Our search covers 9 arsenic-doped crystals. The target is a substitution energy of 0.740 eV with a tolerance of 0.060 eV. Each step is one calculation with PET-OMat-S+D3(BJ) in UPET 0.3.1.

Earlier calculations provide a useful starting point. The table lists the change in volume per atom of every candidate.

```
candidate	crystal structure	defect	change in volume (%)
Ga2SeS	P6_3mc	As-doped, −1.5% biaxial strain in the (0001) plane, cell of 32 atoms	-0.201
Mo2Se3S	Pmn2_1	As-doped, cell of 24 atoms	-0.656
ZrHf2Se4S2	Cm	As-doped, cell of 27 atoms	-0.017
WMoSeS3	P3m1	As-doped, cell of 36 atoms	-0.338
Ga3InSe3S	P3m1	As-doped, cell of 32 atoms	-0.289
AgBC4N4	P-43m	As-doped, cell of 40 atoms	2.931
InSe	R3m	As-doped, cell of 28 atoms	-0.168
TiSnSeS3	P3m1	As-doped, cell of 24 atoms	-1.217
Bi3SbTe6	P1	As-doped, cell of 30 atoms	-1.774
```

Among arsenic-doped crystals, a larger change in volume per atom has mostly gone with a higher substitution energy in earlier results. This helps us decide which candidate to try. First in line is As-doped ZrHf2Se4S2. The calculated substitution energy is 2.538 eV. That is too high, so next we pick a crystal with a smaller change in volume per atom: As-doped Bi3SbTe6, at -1.774 %. It gives 0.707 eV. The calculation for As-doped Bi3SbTe6 gives 0.707 eV, which is close enough. This is the answer.